# Control of effective hole mass in NaTlO (P6_3mc) by biaxial strain in the (0001) plane

This section searches for the biaxial strain in the (0001) plane that gives NaTlO (P6_3mc) an effective hole mass of 1.568 mₑ, with a tolerance of 0.006 mₑ. All runs use WC, as implemented in FLEUR. The structures used here had been relaxed with PBEsol in a previous step. The available settings are limited to -0.5, 0, +0.5 and +1 %.

The first run, at +1 %, gives 1.637 mₑ. The value from the first run, at the end of the range, is too high. The search therefore continues on the one remaining side with +0.5 %, which yields 1.570 mₑ. With this result inside the tolerance, the search is complete after two runs.